For Cs2PbCl6 (Fm-3m), the biaxial strain in the (001) plane is sought that yields a minimum direct gap of 1.156 eV, with a tolerance of 0.009 eV. Answers are obtained from PBEsol calculations carried out with Quantum ESPRESSO. The available runs are restricted to settings of -2.4, -1.2, 0, +1.2 and +2.4 %.

An initial calculation at +2.4 % yields 1.331 eV. A result that is too high at the outermost setting leaves only one direction open. The subsequent run therefore used +1.2 %, for which the value was 1.328 eV. The result approached the target without attaining it, and the next setting, 0 %, lies further on. It returns 1.322 eV. The change was in the correct direction yet insufficient. Continuing to -1.2 % yields 1.243 eV. A linear estimate based on the last two runs places the target near -2.5 %. The closest available setting is -2.4 %, which yields 1.159 eV. The result agrees with the target of 1.156 eV within the tolerance, which concludes the search.